# Searching films that contain tin for a target surface energy

Which of 11 films that contain tin has a surface energy of 1.911 J/m², within 0.040 J/m²? This is found by calculations with SevenNet-l3i5 in SevenNet, one candidate at a time. Earlier work provides mean nearest-neighbour distance for each candidate, as listed in the following table.

```
candidate	crystal structure	film	mean nearest-neighbour distance (Å)
SnPb2S3(110)	I4/mmm	8.9 Å	2.88
GeSnSe2(11-20)	R3m	8.2 Å	2.66
TiSnPb2O6(100)	I4/m	11.4 Å	2.06
BaSn(001)	Cmcm	14.2 Å	3.31
SnO2(001)	P4_2/mnm	4.8 Å	2.00
Ni3Sn(0001)	P6_3/mmc	6.4 Å	2.57
Mg2Sn(111)	antifluorite	7.8 Å	2.88
GeSnTeSe(11-20)	R3m	8.4 Å	2.71
CdSnO3(001)	C2/m	7.0 Å	2.07
Ti3Sn2Sb2(001)	C2/m	10.7 Å	2.74
Ag3Sn(100)	Pmmn	9.8 Å	2.97
```

The choice is guided by earlier results for films that contain tin. In these, a larger mean nearest-neighbour distance mostly went with a lower surface energy.

First, SnPb2S3(110) is calculated. The result is 0.220 J/m². The value is too low. The next candidate, SnO2(001), has a smaller mean nearest-neighbour distance (2.00 Å). For it, 1.908 J/m² is obtained. This crystal meets the requirement. The search is finished after two runs.